The strain along [110] under uniaxial stress at which LiSbO2 (P4mm) reaches a target mean nearest-neighbour distance

We determine the strain along [110] under uniaxial stress for which the mean nearest-neighbour distance of LiSbO2 (P4mm) equals 1.966 Å within 0.001 Å, and we do so by running LDA calculations in GPAW. For this question, the available settings are -1.6, -0.8, 0 and +0.8 %, and we cannot compute any values in between.

The first run, at 0 %, gives 1.969 Å. So far the result is too high. We know that stretching a crystal usually moves its atoms apart. This points to -1.6 %, which yields 1.961 Å. A straight line through the last two runs reaches the target at about -0.60 %. The nearest available setting is -0.8 %, which gives 1.965 Å. This lies within the tolerance of the target, so the search ends after three runs.